### Tuning the mean nearest-neighbour distance of Ga7InSe8 (P3m1) by biaxial strain in the (0001) plane

At which biaxial strain in the (0001) plane does the mean nearest-neighbour distance of Ga7InSe8 (P3m1) reach 2.472 Å, within 0.001 Å? We answered this with calculations using PBE+D3(BJ) in GPAW. The available runs are restricted to -4.5, -3, -1.5 and 0 %, and intermediate settings were not computed.

At 0 %, the starting point, the result is 2.492 Å. The value so far is too high, and since stretching a crystal usually moves its atoms apart, the next run moved to −3 %, which gave 2.472 Å. The result falls within the tolerance, so no further runs are needed. In total the search took two runs.